Screening crystals that contain indium for a given minimum direct gap

The task is to find a minimum direct gap of 2.7 eV, within 0.1 eV, among 12 crystals that contain indium. Candidates are calculated one at a time using PBEsol in Quantum ESPRESSO.

Earlier calculations give the formation energy of each candidate:

| candidate | formation energy (eV/atom) |
|---|---|
| InBiO3 (C2/m) | -1.355 |
| AlIn5As3P3 (P3m1) | -0.231 |
| YSc3In4N8 (P3m1) | -0.884 |
| Y2GaInN4 (P2/m) | -0.883 |
| Zn2Ga3InO8 (R-3m) | -1.777 |
| Ga2In2SiO8 (C2/m) | -1.970 |
| InAlN2 (C2) | -0.565 |
| AlIn6As3P4 (R3m) | -0.229 |
| Al2InAsP2 (I-4m2) | -0.399 |
| Sc3InN4 (P-6m2) | -1.436 |
| YGa2InO6 (R3) | -2.263 |
| YAlInN3 (P2_1) | -1.037 |

The choice is guided by earlier results for crystals that contain indium: where the formation energy is higher, the minimum direct gap is mostly smaller.

Starting with Y2GaInN4, we obtain 1.8 eV. To raise the value, the next candidate has a lower formation energy. This is Zn2Ga3InO8 at -1.777 eV/atom, giving 2.0 eV. Since the value is below the target, we turn to YGa2InO6, with a lower formation energy of -2.263 eV/atom. It returns 2.7 eV. The result is close enough to 2.7 eV, and this crystal completes the search.